Finding a crystal with a given band gap among crystals that contain bismuth

The search runs over 14 crystals that contain bismuth. The target band gap is 3.6 eV, within 0.1 eV. One candidate at a time gets an LAK calculation in VASP. From earlier calculations, we already know the mean nearest-neighbour distance of each candidate. Here they are.

```
candidate  structure  mean nearest-neighbour distance (Å)
Cs12Bi3Sb      Pm-3m                                4.081
BiTe       rock salt                                3.314
CsMnBi        P4/nmm                                3.286
Ca3BiN         Pm-3m                                2.669
AgBiF4        Pmn2_1                                2.367
Ca2BiSbO6       C2/m                                2.101
Pd2SnBi        P-6m2                                2.849
Cs3Bi          Fm-3m                                4.118
NbBi          I4_1md                                2.929
AlBiO3           R3c                                1.963
ScBiO3           R3m                                2.155
Sr2RuBiO6      Fm-3m                                2.196
Sn2Bi2O7       Fd-3m                                2.142
Ti2Bi2O7       Fd-3m                                2.066
```

Among crystals that contain bismuth, earlier results link the two properties. A larger mean nearest-neighbour distance mostly comes with a smaller band gap. That guides the next choice.

We calculate Ca3BiN first and get 0.5 eV.

The value is below the target. Next comes a crystal with a smaller mean nearest-neighbour distance: AlBiO3, at 1.963 Å. Its result is 3.6 eV.

That result falls inside the tolerance. The search ends here with this crystal, after two runs.